The aim is to find, among 13 crystals that contain tantalum, a crystal whose volume per atom equals 15.900 Å³ to within 0.300 Å³. Candidates are evaluated successively by revPBE calculations with GPAW. The candidates and their known mean atomic mass are listed as follows.

| candidate | structure | mean atomic mass (u) |
|---|---|---|
| TaCu | R-3m | 122 |
| Ta2Nb | P-3m1 | 152 |
| TaC | zinc blende | 96 |
| TaNi3 | Fm-3m | 89 |
| TaN | WC type | 97 |
| TiTaCu2 | Heusler | 89 |
| TiTaN2 | P4/mmm | 64 |
| HfTaCN | P3m1 | 96 |
| TaC | rock salt | 96 |
| TiTaCN | P3m1 | 64 |
| TaNb3 | Fm-3m | 115 |
| TiTaMo2 | Heusler | 105 |
| HfTaC2 | P4/mmm | 96 |

Among crystals that contain tantalum, previous calculations indicate that a higher mean atomic mass generally accompanies a larger volume per atom, and the selection is made accordingly.

1. The first candidate is TaN, with a calculated volume per atom of 11.047 Å³.
2. The value lies below the target. The next candidate, Ta2Nb, has a higher mean atomic mass of 152 u and gives 18.452 Å³.
3. With the result too high, TaCu is selected for its lower mean atomic mass (122 u). Its calculated value is 15.988 Å³.

This crystal is therefore the one sought, and the search ends after three runs.